At what strain along [010] under uniaxial stress does the volume per atom of ZrTi2PdSi4 (Pm) reach 15.60 Å³, to within 0.02 Å³? We answer this with calculations using PET-MAD-S 1.6 in UPET. The settings at which a run can be made are -3, -1.5, 0, +1.5 and +3 %, and none besides.

The opening run is made at 0 %, and it returns 15.78 Å³.

Our value is too high at this stage. Since stretching a crystal usually gives it more volume, the next setting to try is -1.5 %, and it gives 15.70 Å³.

Drawing a straight line through the two most recent results, we expect the target near -3.4 %. We therefore run at -3 %, the closest setting to hand, and obtain 15.61 Å³.

This lies within the tolerance, so we are finished after three runs.